Which of these 10 crystals that contain lead has a maximum zone-centre phonon frequency without LO shift of 467.3 cm⁻¹, within 10.0 cm⁻¹? To answer that, the candidates were calculated one at a time with LDA in CP2K. Here is the volume per atom of each candidate, taken from earlier calculations:

```
candidate                  volume per atom (Å³)
Si3Pb (R3m)                              23.280
HgPbI4 (R-3m)                            36.728
HgPbTe2 (P6_3mc)                         38.469
SnPb3Te3Se (P4/mmm)                      30.421
PbZrO3 (cubic perovskite)                13.851
Pb2SeS (R-3m)                            25.758
Si5Sn2Pb (P-42m)                         24.498
Si5Pb (P3m1)                             21.948
SnPb3S4 (Pm-3m)                          24.096
SnPb2Te2S (P-3m1)                        28.870
```

The choice is guided by earlier results for crystals that contain lead: in those, a larger volume per atom mostly came with a lower maximum zone-centre phonon frequency without LO shift.

I started with HgPbI4, which gives 133.9 cm⁻¹. The result is below the target. I therefore moved to a crystal with a smaller volume per atom, namely Si3Pb (23.280 Å³), which gives 466.8 cm⁻¹. That is close enough to 467.3 cm⁻¹, so the search stops with this crystal.